To find a crystal among 13 crystals that contain bromine with a density of 6.494 g/cm³ (within 0.100 g/cm³), I calculated candidates one at a time using MS2 in VASP 6.6.1.

The table lists the known mean atomic mass for each candidate.

```json
[
  {"candidate": "BiSeBr", "structure": "Pnma", "mean atomic mass (u)": 123},
  {"candidate": "KTlBr2", "structure": "P-3m1", "mean atomic mass (u)": 101},
  {"candidate": "CsBr", "structure": "CsCl type", "mean atomic mass (u)": 106},
  {"candidate": "LaBr3", "structure": "P6_3/m", "mean atomic mass (u)": 95},
  {"candidate": "CsSnBrCl2", "structure": "P4/mmm", "mean atomic mass (u)": 80},
  {"candidate": "In3I2Br", "structure": "P-6m2", "mean atomic mass (u)": 113},
  {"candidate": "RbBr", "structure": "rock salt", "mean atomic mass (u)": 83},
  {"candidate": "CsCdBr3", "structure": "cubic perovskite", "mean atomic mass (u)": 97},
  {"candidate": "CuBiBr4", "structure": "R-3m", "mean atomic mass (u)": 99},
  {"candidate": "Bi4Se4I3Br", "structure": "Pm", "mean atomic mass (u)": 134},
  {"candidate": "La2Br3Cl3", "structure": "P-6", "mean atomic mass (u)": 78},
  {"candidate": "Ag4Br3Cl", "structure": "Pm-3m", "mean atomic mass (u)": 88},
  {"candidate": "Ca2SnPBr3", "structure": "P4/mmm", "mean atomic mass (u)": 67}
]
```

For crystals that contain bromine, earlier results suggest that a higher mean atomic mass usually comes with a higher density, so the choice follows that trend.

First up is CsSnBrCl2, which gives 3.698 g/cm³.

Too low. Moving to a higher mean atomic mass, the next candidate is BiSeBr at 123 u, giving 6.488 g/cm³.

This crystal matches 6.494 g/cm³ within tolerance, which ends the search.